## The strain along [0001] under uniaxial stress required for a set band gap in Mg2ZnO3 (P-3m1)

Which strain along [0001] under uniaxial stress gives Mg2ZnO3 (P-3m1) a band gap of 5.24 eV, to within 0.01 eV? Calculations with G0W0@PBE in ABINIT are used to find out. Structural relaxation was carried out separately, with PBEsol, prior to these calculations. Consider only -3, -2, -1 and 0 %, since runs at any other setting are not possible here.

A first calculation at 0 % gives 5.02 eV. The first value is too low, and it was obtained at an end of the range. Only one direction is left. Setting -2 % gives 5.17 eV. A straight line through the last two runs reaches the target at about -2.9 %. The nearest available setting is -3 %, which gives 5.24 eV. This meets the target of 5.24 eV within the tolerance. The search ends after three runs.

The complete sequence of runs is summarized below.

| strain (%) | band gap (eV) |
|---|---|
| 0 | 5.02 |
| -2 | 5.17 |
| -3 | 5.24 |